## NaLiSn4Cl10 (I422): finding the pressure that gives a chosen lattice parameter a

We seek the pressure at which the lattice parameter a of NaLiSn4Cl10 (I422) comes to 7.6407 Å, within 0.0200 Å. Each run is a calculation with PET-MAD-S 1.6 in UPET 0.3.1. Runs are possible at 0, 2, 4 and 6 GPa and at no other setting.

A first calculation at 6 GPa gives 7.4137 Å.

At this stage the value is too low. Because pressure usually shortens the lattice parameters, the search moves to 2 GPa. The result is 7.6494 Å.

The result of 7.6494 Å at 2 GPa meets the target. In total, two runs were needed.

The exact target of 7.6407 Å would lie at roughly 2.15 GPa, by interpolation between the runs.